The search asks which of 11 crystals of three elements has a band gap of 1.52 eV, within 0.10 eV. The band gap is calculated with revPBE in SIESTA 5.4.2, one candidate at a time.

The table below gives the mean atomic mass of each candidate, which was already known before the search began.

<table>
<tr><th>candidate</th><th>mean atomic mass (u)</th></tr>
<tr><td>TaNbN2 (P3m1)</td><td>75.47</td></tr>
<tr><td>KNbO3 (R3m)</td><td>36.00</td></tr>
<tr><td>BaIn4Si3 (P4/mmm)</td><td>85.11</td></tr>
<tr><td>Ga2CdSe4 (I-4)</td><td>81.11</td></tr>
<tr><td>AlBiO3 (P6_3/mmc)</td><td>56.79</td></tr>
<tr><td>GaTlBi2 (P4/mmm)</td><td>173.02</td></tr>
<tr><td>Al5As2P3 (I-4m2)</td><td>37.77</td></tr>
<tr><td>CoNiSi (P6_3/mmc)</td><td>48.57</td></tr>
<tr><td>Si2CO6 (C2)</td><td>18.24</td></tr>
<tr><td>BC2N (Pmm2)</td><td>12.21</td></tr>
<tr><td>TiTaGe4 (F222)</td><td>86.56</td></tr>
</table>

In earlier results for crystals of three elements, a smaller band gap mostly appears together with a higher mean atomic mass, and the search used this relation to decide which candidates to calculate.

Calculating BC2N first yields a band gap of 1.84 eV. That result is too high, so the next candidate is a crystal with a higher mean atomic mass: Si2CO6, whose mean atomic mass is 18.24 u. It gives 6.03 eV. Contrary to the rule of thumb, Si2CO6 took the value further from the target. The mean atomic mass evidently does not decide the outcome by itself, and the search goes on. Since the value lies above the target, the search moves to a higher mean atomic mass and takes TiTaGe4 (86.56 u), which yields 0.00 eV. According to a linear estimate based on the last two results, a mean atomic mass of about 69.34 u should meet the target. Of the remaining candidates, TaNbN2 lies closest at 75.47 u, and the calculation returns 0.00 eV. The value falls short, so Al5As2P3 is calculated next, as its mean atomic mass of 37.77 u is lower. This gives 1.56 eV. That result matches the target of 1.52 eV, so this crystal is the one that was sought.